Steering the density of MnB2 (R-3m) with the share of Mn replaced by W

The goal is to find the share of Mn replaced by W at which the density of MnB2 (R-3m) comes to 8.913 g/cm³, give or take 0.300 g/cm³. The tool for this is SevenNet-l3i5, run in SevenNet. The calculations could be run only at 0, 50, 75 and 100 %.

A first run at 0 % returns 5.609 g/cm³. Starting at one end of the range gave a value below the target. The search can now only go in one direction. It continues with 50 %. The result there is 8.942 g/cm³. It lies within the tolerance of the target. No further run is needed.